# Strain along [1-100] under uniaxial stress needed for a given uniaxial stress in Ta5W2C7 (R-3m)

We search for the strain along [1-100] under uniaxial stress that brings the uniaxial stress of Ta5W2C7 (R-3m) to 7.13 GPa. The tolerance is 0.90 GPa. All runs use r2SCAN in the unnamed plane-wave code. The settings available for runs are -2, -1, +1 and +2 %, and no others.

A run at -2 % comes first. It gives -9.88 GPa. The value so far is too low. We know that more stretching needs more tensile stress. This points to -1 % as the next setting. It gives -4.82 GPa. The last two runs, joined by a straight line, hit the target near +1.4 %. The closest available setting is +1 %, which gives 4.49 GPa. A straight line through the last two runs reaches the target at about +1.6 %. The nearest available setting is +2 %. It gives 8.78 GPa. Between +1 % and +2 % the result passes the target of 7.13 GPa. Still, neither setting comes within the tolerance. We report +2 %, with 8.78 GPa, as the closest. The target would be reached at about +1.6 % on a straight line between them.